Finding the pressure that gives TiVO4 (I-4m2) a chosen lattice parameter a

We want to know at which pressure the lattice parameter a of TiVO4 (I-4m2) comes to 3.7309 Å, allowing a deviation of 0.0006 Å. Calculations with PBEsol in Quantum ESPRESSO 7.5 give the answer. You may choose only among 0, 4, 8, 12 and 16 GPa, since no other settings can be run.

We start at 0 GPa. This gives 3.7434 Å. We know that pressure usually shortens the lattice parameters. With the current value too high, this points to 8 GPa as the next setting, which gives 3.7327 Å. The direction is right and the step too small. The next run, at 12 GPa, gives 3.7296 Å. No available setting meets the tolerance. The neighbouring settings 8 GPa and 12 GPa give results on either side of 3.7309 Å, and of these 12 GPa comes closest with 3.7296 Å. Interpolating linearly between them, the target would be reached at about 10.3 GPa.